We want to find the biaxial strain in the (001) plane at which Al4AsP3 (I-42m) has a volume per atom of 21.05 Å³, give or take 0.02 Å³. The runs use PBEsol in VASP. Keep in mind that calculations can be run only at -1, -0.5, 0, +0.5 and +1 %, so the answer has to be one of these settings.

Our starting point is +1 %, which gives 21.24 Å³.

The result so far is too high, and stretching a crystal usually gives it more volume. On that basis the search continues with 0 %, which returns 21.05 Å³.

The result lies within the tolerance, which completes the search after two runs.